For ScAlInN3 (I4mm), a mean nearest-neighbour distance of 2.072 Å is wanted, with a tolerance of 0.001 Å. The biaxial strain in the (001) plane is changed from run to run, and the mean nearest-neighbour distance is calculated each time with PET-OMat-S in UPET 0.3.1. It should be kept in mind that runs are possible at 0, +0.5, +1 and +1.5 % and at no other settings.

A value of 2.086 Å is found in the first run, which is made at 0 %. A value that is too high was found at the first setting, which lies at the edge of the available range. All remaining candidates are on one side of it. +0.5 % is therefore chosen, and the result is 2.079 Å.

From the last two runs, a straight line gives about +1.00 % for the target. The closest available setting, +1 %, is chosen, and 2.073 Å is found. The target is therefore met within the tolerance, and the search ends here after three runs.